### Finding a crystal with a set band gap among crystals that contain indium

The search covers 15 crystals that contain indium, looking for a band gap of 2.8 eV within 0.1 eV. I calculated the band gap for one candidate at a time, with LAK in VASP 6.6.1. The structures were not relaxed with the same method. That step had been done with PBE beforehand.

The table below gives the mean atomic mass of each candidate, which was known in advance.

| candidate | structure | mean atomic mass (u) |
|---|---|---|
| AlInO3 | R-3c | 38 |
| Sc4AlInFe2 | Pmmm | 54 |
| In2Te3 | Imm2 | 122 |
| AlInO3 | R3c | 38 |
| InCuTe2 | C2/m | 108 |
| ScAlInN3 | Cm | 38 |
| In3AsP2 | I-4m2 | 80 |
| InAg6Sn | P4/mmm | 110 |
| Ga2InBN4 | P3m1 | 40 |
| ScGaInN3 | Imm2 | 45 |
| Al2GaIn2Sb5 | Imm2 | 96 |
| GaIn4As3N2 | R3m | 78 |
| ScInO3 | R32 | 42 |
| ZrHfIn2Si2 | P-3m1 | 93 |
| Ga2In3AsN6 | P3m1 | 54 |

The choice is guided by earlier results for crystals that contain indium: in those, a higher mean atomic mass mostly came with a smaller band gap.

I started with In2Te3, which gives 0.6 eV. The result is below the target. I therefore moved to a crystal with a lower mean atomic mass, namely GaIn4As3N2 (78 u), which gives 0.0 eV. Against expectation, the result for GaIn4As3N2 is further from the target. The mean atomic mass is evidently not the whole story, so the search continues. Since the value falls short, the next candidate is AlInO3 (R-3c), whose mean atomic mass of 38 u is lower. The result is 2.9 eV. That is close enough to 2.8 eV, so the search stops with this crystal.